The question is at which biaxial strain in the (001) plane the minimum direct gap of AlGa2As2P (Imm2) equals 1.050 eV, to within 0.005 eV. It is answered by PBE calculations carried out in CP2K 2026.2. Runs are available only at the following settings: -1, -0.5, 0, +0.5 and +1 %.

Run 1, at 0 %: 1.003 eV.

Result too low. To establish the direction, the next run is at -1 %: 1.048 eV.

This meets the target within the tolerance, which concludes the search.